The aim is to find, among 9 crystals that contain platinum, a crystal with a transverse speed of sound of 1.618 km/s within 0.030 km/s. Candidates are calculated one after another with SevenNet-0 in SevenNet 0.13.0. Already available for all candidates is the mean atomic mass, shown in the table.

```
candidate	structure	mean atomic mass (u)
Sr2Pt3O8	R-3m	68
Fe6Co2Ni3Pt	Pm	69
NiPtRhRu	Pmmm	114
CoNi3Pt8	Pm-3m	150
Cu3AgPt	R3m	99
Hf2NiPtGe2	R3m	126
Ni2PtRh2Ru	C2/m	103
Ni2PtRu3	Cmmm	103
Ni2Pt12Ru	I4/m	171
```

Earlier results indicate that, for crystals that contain platinum, the transverse speed of sound is mostly lower where the mean atomic mass is higher. The choice of candidates follows this pattern.

The first candidate is Ni2PtRu3, and its transverse speed of sound comes out as 1.818 km/s.

Since the value is too high, we turn to Hf2NiPtGe2, with a higher mean atomic mass of 126 u. The result is 1.623 km/s.

This crystal is the one that was looked for, and the search ends here.